### Locating a prescribed effective hole mass within a set of crystals of four elements

The search covers 13 crystals of four elements. The target is an effective hole mass of 1.141 mₑ with a tolerance of 0.090 mₑ, and each candidate is calculated singly with optB88-vdW in SIESTA. Previous calculations have determined the band gap of all candidates. The table gives these results.

```
candidate   structure  band gap (eV)
LaYAl2O6        P-3m1           3.43
TiTl2As2S6        P-3           0.87
AlAg2BS4          I-4           2.07
NaLiAl2O4      C222_1           4.10
Zn2CdSe2S       I-4m2           1.09
Sr2HfPbO6        C2/m           1.60
Ga2In2Se3S       P3m1           0.31
NaMn2InSe4      I-42m           1.41
Ga3InB2N6        P3m1           0.95
YScAlN3          P3m1           0.42
RbPbI2Br         Pmmm           2.14
Cd2SiGeN4         I-4           1.19
Mg2Cd2TeS3       P3m1           0.34
```

Among crystals of four elements, the band gap and the effective hole mass mostly rise together, according to earlier results. The search uses this relation.

Sr2HfPbO6 is calculated first. The result is 2.404 mₑ. The result is above the target. Moving to a smaller band gap leads to Ga2In2Se3S, whose band gap is 0.31 eV. The calculation gives 0.122 mₑ. A linear estimate from the last two results places the target near a band gap of 0.89 eV. The closest remaining candidate is TiTl2As2S6, at 0.87 eV. Its result is 0.533 mₑ. Drawing a straight line through the two latest results gives a band gap of roughly 1.70 eV. Among those left, NaMn2InSe4 lies nearest, at 1.41 eV. It yields 1.614 mₑ. Fitting a straight line through the last two results points to a band gap of about 1.17 eV. Cd2SiGeN4 is the closest candidate left, at 1.19 eV, and gives 1.099 mₑ. This crystal meets the target of 1.141 mₑ within the tolerance. Five runs were needed in total.